For V10Si3Sn3 (P-62m), we search for the biaxial strain in the (10-10) plane that gives a volume per atom of 14.689 Å³ within 0.020 Å³, calculating each setting with PET-OMAD-S in UPET. Keep in mind that calculations are available only at -3.6, -2.4, -1.2 and 0 %, so the answer has to be one of these settings.

Starting at −2.4 %, we find 14.260 Å³. So far the result is too low. Recall that stretching a crystal usually gives it more volume. Following that, we try 0 % next and obtain 14.678 Å³. That is close enough to the target of 14.689 Å³, and the search ends after two runs.